Our goal here is a change in volume per atom of −4.08 % for Sc2AlGaO6 (P-6m2), within 0.30 %. We vary the pressure and calculate each setting with LDA in VASP. The settings we can actually compute are 4, 8, 12 and 16 GPa, and that is the full list.

At 16 GPa, our first calculation gives −6.27 %. Starting at an end of the range, we get a value that is too low. That leaves one direction to search in. 12 GPa comes next and gives −4.88 %. Fitting a straight line to the last two results, we land at roughly 9.7 GPa. The closest setting is 8 GPa, and there we get −3.39 %. Between 8 GPa and 12 GPa there is no other setting, and the target of −4.08 % lies between their results. Neither is within the tolerance, so we report the closer one, 8 GPa, with −3.39 %. Linear interpolation puts the target at about 9.9 GPa.